Among 14 crystals that contain phosphorus, one was sought whose density came to 4.2 g/cm³, to within 0.1 g/cm³. The candidates were calculated one by one with MACE-MPA-0+D3(BJ), using MACE. The table below lists the mean atomic mass of the candidates, which was known before the search began.

```
candidate	structure	mean atomic mass (u)
In4SbAs2P	P3m1	95
SiGe5P6	Cm	48
Ca3AsPO8	R3m	27
Al3AsP2	P3m1	36
BiPTe2	P3m1	124
Al4Ga2As3P3	Pm	47
SiP2O7	P2_1/c	20
Ga6As5P	Cm	69
Ga6SbAsP4	Cm	62
Na3P	P6_3/mmc	25
Al3In2As3P2	R3m	60
Al2AsP	Cm	40
In2PN	P3m1	69
Al4AsP3	Amm2	34
```

For crystals that contain phosphorus, earlier work had found that the density tended to be higher when the mean atomic mass was higher. This served as a guide in choosing candidates.

A first calculation, for In4SbAs2P, gave a density of 5.4 g/cm³.

The value lay above the target. The next candidate therefore had a lower mean atomic mass: Ga6As5P, with 69 u, which gave 5.1 g/cm³.

Since the result was too high, the search moved to SiGe5P6, a crystal with a lower mean atomic mass of 48 u. Its value was 3.9 g/cm³.

Since the result was too low, the search moved to Al3In2As3P2, a crystal with a higher mean atomic mass of 60 u. Its value was 4.2 g/cm³.

It was thus the crystal that had been looked for, with a result matching the target of 4.2 g/cm³.